## Screening crystals that contain magnesium by longitudinal speed of sound

This part of the data set looks for a crystal among 13 crystals that contain magnesium whose longitudinal speed of sound is 8.29 km/s, to within 0.20 km/s. Candidates are calculated one after the other with PBE in VASP.

The table below gives the mean atomic mass of each candidate, which was already known before the search began.

```
candidate            structure  mean atomic mass (u)
Mg4TeSe2S                 P3m1                    52
MgZnCd2Te4                 I-4                   103
Mg3ZnSe4                 P-43m                    57
MgGeN2                    P3m1                    31
MgCdTe2                    R3m                    98
MgZnGeO4                  Imma                    32
Mg2ZnCdO4                 P4mm                    36
MgTiO3        cubic perovskite                    24
Sr4MgZnB4O12              C2/m                    31
Mg2Ge             antifluorite                    40
Mg2PbO4                 spinel                    46
Mg4SnN4                  P-43m                    30
MgPtSb            half-Heusler                   114
```

The choice of candidates followed a trend seen in earlier results for crystals that contain magnesium, where a higher mean atomic mass mostly comes with a lower longitudinal speed of sound.

A first calculation, for MgTiO3, returns 9.14 km/s. Being above the target, this calls for a higher mean atomic mass. The next candidate is therefore Mg2Ge, whose mean atomic mass of 40 u leads to 5.93 km/s. A linear estimate from the last two results suggests a mean atomic mass of about 28 u. Among the crystals not yet calculated, Mg4SnN4 is the closest, at 30 u, and its result is 7.54 km/s. The search ended after three runs without a match. Taken together, the results so far and the rule that guided the search point to a crystal with a mean atomic mass between 24 u and 30 u, but none of the untried candidates falls in that range. The closest result was that of Mg4SnN4, at 7.54 km/s.